We want a crystal with a band gap of 4.5 eV, give or take 0.1 eV, from a set of 9 crystals that contain aluminium. Each candidate gets its own PBE+D3 calculation in SIESTA. The geometries used here had been relaxed with LDA first.

The mean atomic mass of every candidate is already known and listed below.

```json
[
  {"candidate": "AlP", "structure": "zinc blende", "mean atomic mass (u)": 29},
  {"candidate": "GaAl3As4", "structure": "R3m", "mean atomic mass (u)": 56},
  {"candidate": "Al2GaInO6", "structure": "R3", "mean atomic mass (u)": 33},
  {"candidate": "Al2BiAs", "structure": "R3m", "mean atomic mass (u)": 84},
  {"candidate": "Al3InO6", "structure": "R3", "mean atomic mass (u)": 29},
  {"candidate": "AlGaIn2Sb4", "structure": "Pmm2", "mean atomic mass (u)": 102},
  {"candidate": "AlN", "structure": "wurtzite", "mean atomic mass (u)": 20},
  {"candidate": "AlGa2InO6", "structure": "R3", "mean atomic mass (u)": 38},
  {"candidate": "Al3Ga4As7", "structure": "Cm", "mean atomic mass (u)": 63}
]
```

Among crystals that contain aluminium, a higher mean atomic mass has mostly gone with a smaller band gap in earlier results. That guides the choice here.

The first candidate is Al3Ga4As7. Its band gap comes out at 1.4 eV. The value falls short, so we pick AlN, with a lower mean atomic mass of 20 u. Its result is 4.5 eV. Found it after two runs. The search ends.